The strain along [001] under uniaxial stress that gives ScAlO3 (Pnma) a chosen uniaxial stress

At which strain along [001] under uniaxial stress does the uniaxial stress of ScAlO3 (Pnma) reach -4.9 GPa? A deviation of 0.9 GPa is allowed. The runs use MACE-MPA-0 in MACE. The settings at which a calculation may be performed are restricted to -3, -1.5, +1.5 and +3 %.

The first run is at -3 %. It gives -8.6 GPa. So far the result was too low. It is known that more stretching needs more tensile stress. That pointed to +1.5 % as the next setting. The run gave 4.4 GPa. A linear estimate puts the target near -1.7 %. The nearest setting available is -1.5 %. There the result is -4.4 GPa. The target is -4.9 GPa, and this is within the tolerance. We stop here.

The table below lists every run. The runs appear in the order in which they were made.

| strain (%) | uniaxial stress (GPa) |
|---|---|
| -3 | -8.6 |
| 1.5 | 4.4 |
| -1.5 | -4.4 |